So, for ZnCoTe2 (P-4m2): which biaxial strain in the (001) plane brings its volume per atom to 24.56 Å³, to within 0.01 Å³? We'll work it out with CHGNet 0.3.0+D3(BJ), using the chgnet package. The runs are limited to -1.5, 0, +1.5 and +3 %, with nothing in between.

The first run, at 0 %, gives 24.50 Å³. So far the result is too low. The physics helps here: stretching a crystal usually gives it more volume. Following that, we pick +3 %, which comes out at 24.60 Å³. A straight line through the last two runs hits the target at about +1.8 %. The nearest setting we can use is +1.5 %, which gives 24.57 Å³. We can stop here. At +1.5 % the value is 24.57 Å³, which meets the target of 24.56 Å³, after three runs.

Here is the whole sequence of runs, first to last.

<table>
<tr><th>strain (%)</th><th>volume per atom (Å³)</th></tr>
<tr><td>0</td><td>24.50</td></tr>
<tr><td>3</td><td>24.60</td></tr>
<tr><td>1.5</td><td>24.57</td></tr>
</table>